### Finding the biaxial strain in the (001) plane at which B3Sb2As (Imm2) reaches a target minimum direct gap

For B3Sb2As (Imm2), which biaxial strain in the (001) plane brings the minimum direct gap to 1.205 eV? We accept a result within 0.005 eV. Calculations are done with PBEsol+D3(BJ), using GPAW 26.7.0. The structures used here come from an earlier relaxation with PBEsol. Runs are possible only at -1.5, -0.75, 0, +0.75 and +1.5 %.

The first run is at −1.5 %. It gives 1.224 eV.
The first run used the setting at one end of the range, and its value came out too high. Only settings on one side remain, so −0.75 % is next. It gives 1.218 eV.
From the last two runs, a linear estimate gives about +0.87 %. The closest setting we can use is +0.75 %. This gives 1.164 eV.
Between −0.75 % and +0.75 % the value passes the target. The next run, at 0 %, gives 1.191 eV.
The neighbours −0.75 % and 0 % enclose the target of 1.205 eV. Still, neither result is within the tolerance. The best available setting is −0.75 %, with 1.218 eV. A linear estimate places the target at roughly −0.39 %.

All runs so far are collected in the table below, in order.

| strain (%) | minimum direct gap (eV) |
|---|---|
| −1.5 | 1.224 |
| −0.75 | 1.218 |
| 0.75 | 1.164 |
| 0 | 1.191 |